The task is to find the strain along the line at right angles to a shortest lattice vector under uniaxial stress at which GeSnSe2 (single layer) has a mean nearest-neighbour distance of 2.633 Å, within 0.001 Å. The calculations are carried out with CHGNet 0.3.0 in the chgnet package. The set of available settings is limited to 0, +0.8, +1.6 and +3.2 %.

We start at 0 %, which gives 2.636 Å. At the extreme setting the value is too high. With no setting further out to try, the search has to continue on the opposite side, and +0.8 % is the next candidate. Its result is 2.633 Å. This is within the tolerance, so the search stops here.